Which pressure gives KLiSe (P4/nmm) a lattice parameter c of 7.05 Å, within 0.02 Å? Runs with PBEsol in VASP 6.6.1 settle it. Runs are possible only at the following settings: 0, 1.5, 3 and 4.5 GPa.

At 0 GPa the result is 7.19 Å.

The current value is too high. It is known that pressure usually shortens the lattice parameters. This points to 1.5 GPa, and the run there gives 7.05 Å.

This meets the target of 7.05 Å within the tolerance, and the search ends after two runs.